Which of 11 crystals of the CsCl type has a degree of spin polarisation near the Fermi level of 22.24 %, within 3.00 %? The degree of spin polarisation near the Fermi level is calculated for one candidate at a time, with PBE in GPAW. The crystal structures had been relaxed with PBEsol before these calculations. For all candidates, the mean atomic mass is known beforehand. The values are listed below.

```
candidate  mean atomic mass (u)
NbCo                       75.9
FePt                      125.5
TaCo                      119.9
FeNi                       57.3
FeRh                       79.4
CoSi                       43.5
FePd                       81.1
TiCu                       55.7
CoPt                      127.0
CoRh                       80.9
VFe                        53.4
```

Earlier results for crystals of the CsCl type show that those with a higher mean atomic mass mostly have a higher degree of spin polarisation near the Fermi level. This was used to guide the choice of candidates.

FePt is calculated first. A degree of spin polarisation near the Fermi level of 80.07 % is obtained. A crystal with a lower mean atomic mass is required, as the last value is too high. NbCo, whose mean atomic mass is 75.9 u, yields 21.16 %. The target 22.24 % is thereby met, so this crystal was taken as the one looked for.